Choosing among crystals with the rock-salt structure by maximum zone-centre phonon frequency without LO shift

This example searches among 11 crystals with the rock-salt structure. The goal is a maximum zone-centre phonon frequency without LO shift of 45 cm⁻¹, within 9 cm⁻¹. Each run calculates one candidate with r2SCAN+rVV10 in VASP.

The mean atomic mass of each candidate is already known. It is listed below.

| candidate | mean atomic mass (u) |
|---|---|
| SnAs | 97 |
| PbTe | 167 |
| ScP | 38 |
| ScN | 29 |
| ZrAs | 83 |
| ScAs | 60 |
| SnP | 75 |
| ScBi | 127 |
| ScSb | 83 |
| InN | 64 |
| MgSe | 52 |

Among crystals with the rock-salt structure, a higher mean atomic mass mostly goes with a lower maximum zone-centre phonon frequency without LO shift. This is known from earlier results, and it guides our choice.

We start with ScP. The result is 312 cm⁻¹. We are too high. A crystal with a higher mean atomic mass should help. PbTe has 167 u and gives 41 cm⁻¹. So this is the crystal we wanted. The search took two runs.